### Finding the strain along [1-100] under uniaxial stress that gives MoS2 (P6_3/mmc) a target mean nearest-neighbour distance

We want to find the strain along [1-100] under uniaxial stress at which MoS2 (P6_3/mmc) has a mean nearest-neighbour distance of 2.3968 Å, to within 0.0005 Å, using SevenNet-0+D3(BJ) in SevenNet. Because runs can only be done at -2, -1, 0, +1 and +2 %, the question has to be settled at one of these settings.

The first run, at +1 %, gives 2.4025 Å. Our current value is too high. Physics points the way here: stretching a crystal usually moves its atoms apart. Following that, we moved to -1 % and obtained 2.3967 Å. This lies within the tolerance of the target, so the search ends here, after two runs. An interpolation between the runs places the exact value of 2.3968 Å at about -0.97 %.